At which strain along [001] under uniaxial stress does the uniaxial stress of MnCoNi2 (Pmmm) reach -1.6 GPa, within 0.3 GPa? PBEsol calculations in the unnamed code answer this. Calculations are available only at the following settings: -1, -0.5, +0.5 and +1 %.

The search begins at +1 %, with a result of 2.7 GPa. The value so far is too high. Since more stretching needs more tensile stress, the next run uses -0.5 %, which gives -1.5 GPa. The value falls inside the tolerance around the target, -1.6 GPa, and the search ends.